Question: which of 10 crystals of three elements has a band gap of 3.53 eV, within 0.20 eV? Method: SCAN in VASP, one candidate per run. All calculations start from structures that had been relaxed with PBE.

Each candidate is listed below with its mean atomic mass, which is already known.

| candidate | structure | mean atomic mass (u) |
|---|---|---|
| MgSiN2 | I-42d | 20.1 |
| MnNi2Ge | Heusler | 61.2 |
| La3TaO7 | Cmmm | 64.5 |
| In5Sb4P | R3m | 109.2 |
| TiSiO4 | R-3m | 23.3 |
| NiPtGe2 | Pmn2_1 | 99.8 |
| TiPtSi | half-Heusler | 90.3 |
| Sc2AlN3 | Immm | 26.5 |
| Al7CoW4 | Imm2 | 81.9 |
| Ni3IrSi2 | P-3m1 | 70.7 |

The choice is guided by earlier results for crystals of three elements. In these, a higher mean atomic mass mostly comes with a smaller band gap.

First candidate: MgSiN2, with a band gap of 4.00 eV. The result is above the target. The next candidate should have a higher mean atomic mass. Sc2AlN3, at 26.5 u, gives 0.91 eV. A straight line through the last two results puts the target at a mean atomic mass of about 21.1 u. Of the candidates left, TiSiO4 comes nearest, with 23.3 u. It gives 3.63 eV. That is close enough to 3.53 eV. This crystal is the one looked for.